### A prescribed minimum direct gap for SiGe (wurtzite) and the thickness of a hydrogen-capped film with (11-20) faces required to reach it

The thickness of a hydrogen-capped film with (11-20) faces at which the minimum direct gap of SiGe (wurtzite) attains 1.82 eV, to within 0.05 eV, is to be determined. For this purpose, calculations are carried out with r2SCAN using VASP. The settings open to calculation are restricted to 5.9, 7.9, 9.9 and 11.9 Å.

At 7.9 Å, the first run yields 2.46 eV. The result lies above the target, and one run does not indicate the direction of change. A second run is therefore made at 9.9 Å, giving 2.11 eV. The direction of the last step was correct, but its size was too small. At 11.9 Å, further along, 1.85 eV is obtained. Since this falls within the tolerance, the search is complete, three runs having been made.